# A screen of crystals of space group P6_3/mmc that contain copper for a chosen density

Which of 11 crystals of space group P6_3/mmc that contain copper has a density of 9.045 g/cm³, within 0.200 g/cm³? The density is calculated for one candidate at a time with SevenNet-0 in SevenNet. Each candidate's mean atomic mass is already known. The table below lists these values.

```
candidate  mean atomic mass (u)
CuAg3                     96.79
TlCuO2                    74.98
Cu                        63.55
CsCuCl3                   60.56
InCuAu                   125.11
GaCuO2                    41.32
CuInS2                    60.62
LiCuS                     34.18
AlCuO2                    30.63
InCuSe2                   84.08
Cu2AuSn3                 113.37
```

For crystals of space group P6_3/mmc that contain copper, earlier results indicate that the density is mostly higher where the mean atomic mass is higher. The search uses this to decide which candidate to try.

The first calculation is for CuInS2. Its density comes out as 4.302 g/cm³.

The result is below the target. The search therefore moves to a crystal with a higher mean atomic mass, Cu2AuSn3 (113.37 u), which gives 9.115 g/cm³.

This value matches 9.045 g/cm³ within the tolerance, so this crystal is the one that was looked for.